The task was to find the pressure at which the volume per atom of AlB3N4 (Imm2) reached 9.525 Å³, within 0.020 Å³. This was answered with calculations using PBE+D3(BJ) in SIESTA 5.4.2. Only the settings 0, 0.5, 1 and 2 GPa were accessible to the calculations.

Starting at 0.5 GPa, the calculation returned 9.817 Å³.

The result was too high, and it is known that pressure lowers the volume per atom. The search therefore moved to 2 GPa, which gave 9.525 Å³.

That result was close enough to 9.525 Å³, so the search stopped after two runs.